Matching a density within crystals that contain gallium

This search goes through 13 crystals that contain gallium until one reaches a density of 5.1 g/cm³ within 0.1 g/cm³. Calculations use r2SCAN in VASP 6.6.1, one candidate at a time. The candidates and their known mean atomic masses are listed here.

| candidate | mean atomic mass (u) |
|---|---|
| LiGaO2 (Pna2_1) | 27.2 |
| AlGa2B3N6 (Cm) | 23.6 |
| GaCu2BiO4 (P-3m1) | 58.7 |
| Ga2SbAs3 (P3m1) | 81.0 |
| AlGaTeS2 (Imm2) | 57.7 |
| VGa (Cmcm) | 60.3 |
| GaB3P4 (Cm) | 28.3 |
| GaInSeS (Pmn2_1) | 73.9 |
| MnGa2 (P4/mmm) | 64.8 |
| HfGa2Ag (P4/mmm) | 106.5 |
| Ga6Sb5P (Cm) | 88.2 |
| NbGaCS (R3m) | 51.7 |
| Ca3GaO (Pm-3m) | 41.2 |

For crystals that contain gallium, earlier results link a higher mean atomic mass to a higher density in most cases. This trend guides which candidate is tried next.

Starting with AlGaTeS2, we obtain a density of 3.7 g/cm³. The result is below the target. We move to a higher mean atomic mass and try GaInSeS (73.9 u), which gives 5.0 g/cm³. With this result, the sought crystal is found and the search is complete.